At which pressure does the lattice parameter c of TiWN2 (R-3m) come to 14.862 Å, within 0.020 Å? We answer this with PBEsol calculations in VASP. Runs are available at 0, 4, 8 and 16 GPa and at no other setting.

The search begins at 0 GPa, which gives 15.027 Å.

The value so far is too high. Since pressure usually shortens the lattice parameters, the search moves to 8 GPa, which gives 14.916 Å.

The value moves toward the target without reaching it, so the next run goes further, to 16 GPa, and yields 14.818 Å.

No available setting meets the tolerance. The neighbouring settings 8 GPa and 16 GPa bracket the target of 14.862 Å, yet both miss it. Of the two, 16 GPa comes closest at 14.818 Å. Linear interpolation places the target at about 12.4 GPa.